This study searches for the biaxial strain in the (100) plane that brings the band gap of ZnH2SO5 (P-1) to 5.36 eV, to within 0.01 eV, using r2SCAN calculations in VASP. Runs can be performed at -3.6, -2.4, -1.2 and 0 %, and at no settings in between.

At -3.6 %, the first calculation gives a value of 5.43 eV.

The opening run sat at one end of the available settings, and the value it produced was too high. The remaining candidates all lie on one side, so -2.4 % comes next. Its result is 5.36 eV.

The result lies within the tolerance, and the search is complete after two runs.